This memo reports a search for the pressure at which ZnO (wurtzite) has a change in volume per atom of -1.271 %, to within 0.200 %. All runs use PET-MAD-S 1.6 in UPET 0.3.1. Only the following settings can be checked: 2, 4, 6 and 8 GPa.

A first calculation at 4 GPa returns -2.534 %.

Since the value is too low and the direction is not yet known, a second run was made at 2 GPa. It gives -1.306 %. This lies within tolerance of the target of -1.271 %, and the search ends after two runs.